Calculations with PBEsol+D3(BJ) in VASP serve to determine the biaxial strain in its plane at which Sb2SeS2 (single layer) reaches an effective hole mass of 0.742 mₑ, within 0.001 mₑ. All calculations start from structures relaxed with r2SCAN. The accessible settings are limited to -1.5, 0, +1.5 and +3 %, and no intermediate values can be run.

A first run at 0 % yields 0.708 mₑ. This is too low, and one run does not show which way to go, so a second run is made at +3 %. It gives 0.742 mₑ. That result lies within the tolerance, so the search stops here after two runs.